Goal: find which of 8 films with (001) faces has a work function of 3.4 eV, within 0.1 eV. Candidates are calculated one at a time with BLYP in SIESTA.

Earlier calculations have already provided the mean nearest-neighbour distance of every candidate:

```
candidate                          film  mean nearest-neighbour distance (Å)
Nb2Ru3O10(001)   8 Å, Nb at the surface                               1.8999
NiCu3Ag(001)    11 Å, Ag at the surface                               2.5262
FeNiCu3(001)    11 Å, Fe at the surface                               2.4802
Ir2Ru3O10(001)   8 Å, Ir at the surface                               1.9162
AlNiCu3(001)    11 Å, Al at the surface                               2.5367
NiCu4(001)      11 Å, Cu at the surface                               2.5095
Ti2Ru3O10(001)   8 Å, Ti at the surface                               1.8765
RuO2(001)        8 Å, Ru at the surface                               1.9044
```

For films with (001) faces, earlier results link a larger mean nearest-neighbour distance mostly to a smaller work function. The next candidate is chosen accordingly.

Starting with RuO2(001), we obtain a work function of 4.2 eV. Above target. The next candidate, FeNiCu3(001), has a larger mean nearest-neighbour distance of 2.4802 Å and gives 3.4 eV. With the target, 3.4 eV, met, this is the crystal sought. The search ends after two runs.